Finding the pressure that gives InBAsN (P3m1) a chosen lattice parameter a

Problem: find the pressure for which the calculated lattice parameter a of InBAsN (P3m1) lies within 0.0009 Å of 2.9635 Å. Method: rev-vdW-DF2, in VASP 6.6.1. Only the following settings are available for runs: 0, 0.5, 1 and 2 GPa.

At 2 GPa, the starting point, the result is 2.9542 Å. Here pressure usually shortens the lattice parameters. With the value so far too low, that places the next run at 1 GPa, and the result there is 2.9632 Å. This result is close enough to the target of 2.9635 Å, and we stop here after two runs.